Tuning the maximum zone-centre phonon frequency without LO shift of Hf3Se2S4 (P-3m1) by biaxial strain in the (0001) plane

The question addressed here is at which biaxial strain in the (0001) plane the maximum zone-centre phonon frequency without LO shift of Hf3Se2S4 (P-3m1) equals 318.43 cm⁻¹ to within 0.90 cm⁻¹. Calculations with rev-vdW-DF2 in CP2K are used to answer it. The available runs are restricted to the settings -1, 0, +1 and +2 %.

At -1 %, the first run yields 330.09 cm⁻¹. Because the initial run was made at the extreme setting and its value was too high, the search could continue in one direction only. At +1 % the value is 318.19 cm⁻¹. With this result the target of 318.43 cm⁻¹ is met within the tolerance, and the search ends.